**SiC (zinc blende): control of the Debye temperature by variation of the share of Si replaced by Ge**

Runs at different values of the share of Si replaced by Ge were performed with CHGNet 0.3.0 in the chgnet package in order to bring the Debye temperature of SiC (zinc blende) to 305.38 K, within 10.00 K. Runs can be carried out at 0, 25, 50, 75 and 100 % and at no other settings.

Starting at 25 %, the calculation yields 537.85 K.

With the value too high and the direction of change not yet known, a second setting, 75 %, is tried. This gives 390.11 K.

The change moved the result towards the target without reaching it, so the setting is advanced further to 100 %. This gives 309.32 K.

This is within the tolerance of the target, 305.38 K, and the search was ended after three runs.